Biaxial strain in the (0001) plane and the density of Mo4Te4Se3S (P3m1)

The target is a density of 7.225 g/cm³ for Mo4Te4Se3S (P3m1), within 0.020 g/cm³. To find the biaxial strain in the (0001) plane that gives it, runs with LDA in CP2K 2026.2 were made. Only the following settings are available for the runs: -1.6, -0.8, 0, +0.8 and +1.6 %.

A first run at 0 % results in 7.395 g/cm³.

So far the value is too high. Since stretching a crystal usually lowers its density, the next setting lies on the side that corrects this, and +1.6 % gives 7.226 g/cm³.

That is close enough to 7.225 g/cm³, so the search stops after two runs.